## Candidates for a target band gap among crystals that contain lutetium

Among 15 crystals that contain lutetium, one with a band gap of 1.28 eV, within 0.10 eV, is sought. Calculations use PBE in VASP 6.6.1, one candidate per run.

Known volumes per atom of the candidates, from earlier calculations, are as follows.

| candidate | volume per atom (Å³) |
|---|---|
| LuScAlN3 (I4mm) | 11.442 |
| LuScS2 (P4/mmm) | 18.792 |
| LuNi2Ge2 (I4/mmm) | 15.857 |
| LuY3O6 (Cm) | 13.491 |
| LuInO3 (Pnma) | 12.940 |
| LaLu2BiO6 (P-3m1) | 16.107 |
| Lu3ZrTe4 (Pm-3m) | 27.130 |
| Lu2Zn3In3 (Pmm2) | 21.252 |
| LuScAlBiO6 (R3) | 12.389 |
| Lu2In3N5 (Immm) | 13.225 |
| LuScTaNbO8 (P2) | 12.273 |
| LuHfNbAl (Pmm2) | 20.983 |
| LuCuPF (R3m) | 15.655 |
| Lu2Hf2O7 (Fd-3m) | 12.699 |
| Lu2MgO4 (I4/mmm) | 11.616 |

For crystals that contain lutetium, earlier results show that those with a larger volume per atom mostly have a smaller band gap. The next candidate is chosen on this basis. First run: Lu2MgO4, giving 3.26 eV. To bring the value down, a crystal with a larger volume per atom is taken: LaLu2BiO6, at 16.107 Å³. Its result is 1.30 eV. This is the crystal sought, and the search ends.